Which of 12 crystals that contain zirconium has a band gap of 2.424 eV, within 0.100 eV? The band gap is calculated with PBEsol+U in VASP 6.6.1, one candidate at a time.

Candidates and their mean nearest-neighbour distance, known from earlier calculations:

```json
[
  {"candidate": "ZrHf2TiO8", "structure": "P-42m", "mean nearest-neighbour distance (Å)": 2.001},
  {"candidate": "Ba2ZrTiO6", "structure": "Fm-3m", "mean nearest-neighbour distance (Å)": 2.191},
  {"candidate": "BaSrZrTiO6", "structure": "F-43m", "mean nearest-neighbour distance (Å)": 2.167},
  {"candidate": "Sr2ZrTiO6", "structure": "Fm-3m", "mean nearest-neighbour distance (Å)": 2.146},
  {"candidate": "ZrHfTiGeO8", "structure": "P222", "mean nearest-neighbour distance (Å)": 1.906},
  {"candidate": "SrZrO3", "structure": "I4/mcm", "mean nearest-neighbour distance (Å)": 2.187},
  {"candidate": "LuZrHf2", "structure": "Pmm2", "mean nearest-neighbour distance (Å)": 3.131},
  {"candidate": "ZrTi3O8", "structure": "P-42m", "mean nearest-neighbour distance (Å)": 1.932},
  {"candidate": "ZrTiO4", "structure": "P-4m2", "mean nearest-neighbour distance (Å)": 2.009},
  {"candidate": "ZrHf3O8", "structure": "P-42m", "mean nearest-neighbour distance (Å)": 2.056},
  {"candidate": "ZrHfN2O", "structure": "I4mm", "mean nearest-neighbour distance (Å)": 2.018},
  {"candidate": "ZrTiS4", "structure": "P-4m2", "mean nearest-neighbour distance (Å)": 2.494}
]
```

The choice is guided by earlier results for crystals that contain zirconium: where the mean nearest-neighbour distance is larger, the band gap is mostly smaller. Calculated first, LuZrHf2 has a band gap of 0.000 eV. To bring the value up, ZrTiS4 follows, whose mean nearest-neighbour distance of 2.494 Å is smaller. Result: 0.530 eV. Too low. Next comes ZrHf2TiO8, with a smaller mean nearest-neighbour distance of 2.001 Å, giving 3.627 eV. On a straight line through the last two points, the target lies near a mean nearest-neighbour distance of 2.193 Å. Ba2ZrTiO6 (Fm-3m) (2.191 Å) is nearest and yields 2.608 eV. No match found. The expected mean nearest-neighbour distance runs from 2.191 Å to 2.494 Å, based on the results so far and the search rule. No untried candidate lies in this interval. The nearest result was that of Ba2ZrTiO6 (Fm-3m), at 2.608 eV.